At what pressure does the minimum optical phonon frequency of TiO2 (I4_1/amd) come to 143.0 cm⁻¹, within 1.0 cm⁻¹? To find out, calculations were run with PET-OMAD-S in UPET. Calculations are available only at the settings 0, 2.5, 5 and 7.5 GPa.

At 5 GPa, the first calculation yields 140.2 cm⁻¹. A second point is needed, as the value is too low but one run cannot show which way to go. At 7.5 GPa, the result is 145.3 cm⁻¹. No setting satisfies the tolerance in this case. The results for 5 GPa and 7.5 GPa, which are neighbours among the available settings, bracket the target of 143.0 cm⁻¹ without either coming close enough. The best of them is 7.5 GPa, with 145.3 cm⁻¹. On a straight line between the two results, the target corresponds to about 6.4 GPa.